For GeSn3O4 (Cm), we look for the pressure that gives a lattice parameter a of 5.11 Å within 0.02 Å. The lattice parameter a is calculated with rVV10, using VASP. Only the following settings can be used in a run: 0, 1, 2 and 3 GPa.

The first run, at 0 GPa, gives 5.15 Å. The next run uses 2 GPa and gives 4.96 Å. This choice follows from two facts: the value so far is too high, and pressure usually shortens the lattice parameters. The results at 0 GPa and 2 GPa enclose the target. A run at 1 GPa, between them, gives 5.05 Å. Here the search stops without success. The closest result is 5.15 Å, from 0 GPa. It is one of two neighbouring settings, 0 GPa and 1 GPa, whose results lie on either side of the target of 5.11 Å. Neither is within the tolerance. A straight line between these two results meets the target at about 0.4 GPa.